This section traces a search for the biaxial strain in the (100) plane at which the volume per atom of ZrHf2TiSe6S2 (Cm) equals 23.783 Å³, within 0.050 Å³, based on r2SCAN+D3(BJ) calculations performed in VASP 6.6.1. Calculations are available only at the following settings: -1.5, -0.75, 0, +0.75 and +1.5 %.

The first run, at +1.5 %, gives 24.305 Å³. The current value is too high, and the physics offers a clear guide here: stretching a crystal usually gives it more volume. Following this, the search turns to 0 %, where the value is 23.765 Å³. The value falls within the tolerance, and the search stops here, having used two runs. To reach exactly 23.783 Å³, an interpolation between the runs suggests a setting of about +0.050 %.